For 12 sheets that contain tin, an energy above the bulk of 0.32 J/m² is sought, within 0.01 J/m². One candidate at a time is calculated, using LDA in CP2K.

The mean nearest-neighbour distance of each candidate is known from earlier calculations. The values are listed below.

```
candidate           form  mean nearest-neighbour distance (Å)
ZnSnTeSe        2 layers                                2.650
SnSe2           4 layers                                2.697
SnS2        single layer                                2.549
TiSnS4          2 layers                                2.430
Sn3Se4S2        2 layers                                2.623
SiSnTe2S2   single layer                                2.482
MgSnO2      single layer                                2.023
SnF4            3 layers                                1.929
ZrTiSn2S8   single layer                                2.442
Sn2SeS3         2 layers                                2.576
TiSn2Se2S4      2 layers                                2.490
Sn3PbO4     single layer                                2.181
```

Among sheets that contain tin, a larger mean nearest-neighbour distance has mostly been found together with a lower energy above the bulk. The choice of candidates is guided by this. First, Sn2SeS3 is calculated. The result is 0.22 J/m². This is too low. So a crystal with a smaller mean nearest-neighbour distance is taken next: TiSn2Se2S4, with 2.490 Å. It gives 0.23 J/m². The result is too low. A smaller mean nearest-neighbour distance is therefore sought. ZrTiSn2S8 is chosen (2.442 Å), and it gives 0.25 J/m². Too low a value is found. Next comes TiSnS4, whose mean nearest-neighbour distance is smaller, at 2.430 Å. The result is 0.30 J/m². The value is too low. The next candidate, Sn3PbO4, has a smaller mean nearest-neighbour distance (2.181 Å). For it, 0.49 J/m² is obtained. Among the untried candidates, none has a mean nearest-neighbour distance between 2.181 Å and 2.430 Å. This interval is where the wanted crystal is expected, given the results so far and the search rule. The search is therefore ended without a hit. The closest value was 0.30 J/m², for TiSnS4.